# Share of Hf replaced by Ti as a control on the mean nearest-neighbour distance of Hf (hcp)

This section traces a search for the share of Hf replaced by Ti at which the mean nearest-neighbour distance of Hf (hcp) equals 2.8997 Å, within 0.0100 Å, based on PBE calculations performed in Quantum ESPRESSO 7.5. It should be kept in mind that the calculations were restricted to 0, 25, 50, 75 and 100 %.

A first calculation at 75 % gives a value of 2.9262 Å. The value is too high, but with only one point the direction is unclear. A run at 50 % gives 2.9794 Å. The last step went the wrong way, so the next run is on the other side, at 100 %. It gives 2.8786 Å. No available setting meets the target of 2.8997 Å within the tolerance. The results for the neighbouring settings 75 % and 100 % bracket it, but both miss. Of the two, 100 % comes closest, giving 2.8786 Å, and linear interpolation places the target at roughly 89 %.